## Crystals that contain tellurium: search for a crystal with the required band gap

The task was to find which of 14 crystals that contain tellurium has a band gap of 0.655 eV, within 0.090 eV. The band gap was calculated for one candidate at a time with TASK in GPAW 26.7.0. Before these calculations, all structures were relaxed with PBE. Known values of the mean atomic mass for the candidates are tabulated below.

```
candidate            mean atomic mass (u)
GaInTe2 (I222)                      109.9
CdTe (wurtzite)                     120.0
MgTe2 (Pa-3)                         93.2
ZnHgTeSe (R3m)                      118.1
Zn2CdTe3 (P3m1)                     104.3
Cd2Hg2Te3Se (Pmm2)                  136.0
Mg2Zn2TeSe2S (Fmm2)                  62.1
Cd5Hg3Te8 (Cm)                      136.5
Zn4TeSe2S (I-42m)                    72.4
MgCd2Te2S (Imm2)                     89.4
Ga4Tl4Te6SeS (Amm2)                 123.3
Ga2Tl2Te3Se (Cmcm)                  126.2
Ge3Sn2Te5 (Cm)                      109.3
Hg2TeS (P-4m2)                      140.2
```

For crystals that contain tellurium, earlier results indicated that the band gap was mostly smaller where the mean atomic mass was higher. The search made use of this.

The first candidate was Hg2TeS, with a band gap of 0.000 eV. The value was below the target. Ga4Tl4Te6SeS followed, with a lower mean atomic mass of 123.3 u, and yielded 1.542 eV. A linear estimate from the last two results placed the target near a mean atomic mass of 133.0 u. The closest remaining candidate, Cd2Hg2Te3Se at 136.0 u, returned 0.615 eV. The result met the target of 0.655 eV within the tolerance, so this was the crystal being sought.